The search seeks, among 13 crystals of space group P-3m1, one with a volume per atom of 12.301 Å³ to within 0.400 Å³, calculating each candidate in turn with r2SCAN in VASP.

The candidates, with their known mean atomic mass:

```
candidate   mean atomic mass (u)
Ba2SrTi3O9                  43.3
MnCrCo2Ge2                  61.7
Cu5Au3Sb8                  117.7
YInN2                       57.9
Nb2CN                       53.0
KAgF2                       46.2
In4CoCu7                    80.3
TaNbC                       95.3
SrHfB2C2                    52.0
TiAlWC                      67.7
InAg3                      109.6
Ti3NiRh2                    68.0
In4Au3Sn2                  143.1
```

In earlier results for crystals of space group P-3m1, those with a higher mean atomic mass mostly showed a larger volume per atom. Candidates are chosen with this in mind.

Starting with KAgF2, the result is 16.608 Å³. The value is too high. Ba2SrTi3O9 is calculated next, because its mean atomic mass of 43.3 u is lower. The result is 12.518 Å³. This meets the target of 12.301 Å³ within the tolerance, so the crystal is the one looked for.